## Locating a wanted formation energy among crystals that contain aluminium

To find a formation energy of -0.6167 eV/atom, within 0.0500 eV/atom, among 12 crystals that contain aluminium, we evaluate the candidates one at a time with PET-MAD-S 1.6+D3(BJ) in UPET.

Earlier calculations supply the volume per atom for all candidates, and the table below lists them.

```json
[
  {"candidate": "Sc3AlInN5 (Cm)", "volume per atom (Å³)": 10.880},
  {"candidate": "K2AlF5 (P4/mmm)", "volume per atom (Å³)": 15.728},
  {"candidate": "Al4B4Sb3AsN4 (P-6m2)", "volume per atom (Å³)": 17.713},
  {"candidate": "AlGaAsP (I2_12_12_1)", "volume per atom (Å³)": 21.289},
  {"candidate": "Al2InAsP2 (P3m1)", "volume per atom (Å³)": 22.669},
  {"candidate": "Al4GaInN6 (P1)", "volume per atom (Å³)": 11.229},
  {"candidate": "AlAs (wurtzite)", "volume per atom (Å³)": 22.614},
  {"candidate": "Al5As3P2 (I-4m2)", "volume per atom (Å³)": 21.616},
  {"candidate": "AlGa6InAs4P4 (P1)", "volume per atom (Å³)": 21.843},
  {"candidate": "Al4AsP3 (Pm)", "volume per atom (Å³)": 20.847},
  {"candidate": "ScAl2Ga3N6 (P3m1)", "volume per atom (Å³)": 11.431},
  {"candidate": "AlB5PN5 (Cm)", "volume per atom (Å³)": 11.627}
]
```

Earlier results for crystals that contain aluminium show that those with a larger volume per atom mostly have a higher formation energy, and this guides the choice of the next candidate.

The search starts with K2AlF5, whose formation energy comes out at -3.5697 eV/atom. Too low, so we pick a crystal with a larger volume per atom. The choice is Al2InAsP2, at 22.669 Å³, which gives -0.5504 eV/atom. A linear estimate calls for a volume per atom of about 22.517 Å³. The nearest candidate still untried is AlAs, at 22.614 Å³, and its result is -0.5890 eV/atom. This matches the target of -0.6167 eV/atom, and the search stops after three runs.